The biaxial strain in the (100) plane at which the strain normal to the plane of GaIn3As2N2 (P-4m2) reaches −1.27 %, within 0.20 %, is determined from PBEsol calculations performed with the unnamed code. Only the settings -2, -1, +1 and +2 % were accessible to the calculations.

The search is started at −2 %, where 2.21 % is obtained.

The value obtained so far was too high. Since a crystal that is stretched in a plane usually gets thinner across it, the search was moved to −1 %, where 1.27 % was obtained.

From a straight line through the two most recent results, the target is expected at about +1.7 %. At +2 %, the nearest available setting, −2.49 % is obtained.

A straight line through the last two runs reaches the target at about +1.0 %. The nearest available setting, +1 %, gives −1.41 %.

The search is concluded at +1 %, where −1.41 % meets the target. Four runs were performed in total.